**Which strain along [100] under uniaxial stress brings the density of Zr2Ru3MoSi3 (Amm2) to a set value**

Using PET-OMat-S in UPET, we calculate the density of Zr2Ru3MoSi3 (Amm2) at several values of the strain along [100] under uniaxial stress until it reaches 8.029 g/cm³, within 0.004 g/cm³. Calculations are available only at -2, -1, 0, +1 and +2 %, so the answer has to be chosen from among these settings.

A first calculation at 0 % yields 7.990 g/cm³. The result up to now is too low. It is known that stretching a crystal usually lowers its density, so the setting should be changed in that sense, and we therefore try -1 %, obtaining 8.008 g/cm³. A straight line through the last two runs reaches the target at about -2.2 %. The nearest available setting is -2 %, which gives 8.027 g/cm³. This is within the tolerance, so the search ends here after three runs.

Taken together, the runs described so far are these, listed in the order in which they were performed:

| strain (%) | density (g/cm³) |
|---|---|
| 0 | 7.990 |
| -1 | 8.008 |
| -2 | 8.027 |